For KSn4P3O12 (R3c), we look for the biaxial strain in the (0001) plane that gives a band gap of 3.991 eV (within 0.008 eV). Calculations with revTPSS in VASP will tell us. Before these calculations, each structure was relaxed with PBE. Keep in mind that we cannot pick any setting we like. Runs exist for -2.4, -1.2, 0 and +1.2 % and nothing else.

Run one, at 0 %, gives 3.970 eV. We are too low, and one point says nothing about the slope. Next we run at -1.2 %, and get 3.902 eV. That step made things worse. We switch to the other side and test +1.2 %. It returns 4.009 eV. The search ends without a match. Settings 0 % and +1.2 % are neighbours, and the target of 3.991 eV falls between their results. Neither result is close enough. The nearer one is +1.2 %, at 4.009 eV. Drawing a straight line between them, we would expect the target at about +0.6 %.